# Finding the strain along [001] under uniaxial stress that gives Ba2ZrTiO6 (P4/mmm) a target volume per atom

We want the volume per atom of Ba2ZrTiO6 (P4/mmm) to come to 13.846 Å³, give or take 0.020 Å³, and we look for the strain along [001] under uniaxial stress that does this. Each run is an r2SCAN+rVV10 calculation in the unnamed code. Our choice is restricted to 0, +1, +2 and +3 %, because these are the only settings at which a run can be done.

The starting run at 0 % comes out at 13.726 Å³. The current value is too low, and since stretching a crystal usually gives it more volume, we choose +2 % for the next run. It yields 13.877 Å³. Between 0 % and +2 % the result crosses the target, so we go to +1 % and obtain 13.801 Å³. Neither +1 % nor +2 % comes within the tolerance, although the target of 13.846 Å³ lies between their results. The closest is +2 %, with 13.877 Å³. A straight line between the two results reaches 13.846 Å³ at about +1.6 %.